We sought the thickness of a film with (100) faces at which the surface energy of FeAs2 (Pnnm) reached 2.277 J/m² to within 0.002 J/m², using r2SCAN calculations in GPAW 26.7.0. Only the settings 5.2, 7.9, 10.5 and 13.1 Å were accessible to the calculations.

A first run at 5.2 Å gave 1.409 J/m². Because the first run, at an extreme setting, already gave a value that was too low, the search could only move in one direction. 7.9 Å came next and gave 2.266 J/m². Moving further in the same direction, we ran at 10.5 Å and obtained 2.278 J/m². The value was within the tolerance, which ended the search.

All runs are collected in the following table in the order they were carried out.

```
thickness (Å)	surface energy (J/m²)
5.2	1.409
7.9	2.266
10.5	2.278
```